The aim is the share of Sn replaced by Pb at which the density of SiGeSn2 (Pmm2) comes to 5.8 g/cm³, within 0.1 g/cm³. The runs use LDA in the unnamed code. Only the settings 0, 25, 50, 75 and 100 % can be computed.

Run one, at 75 %: 6.8 g/cm³. The value lies above the target. With one point the direction is unknown, so a second run follows at 25 %, giving 5.8 g/cm³. The target is reached at 25 % with 5.8 g/cm³, after two runs in total.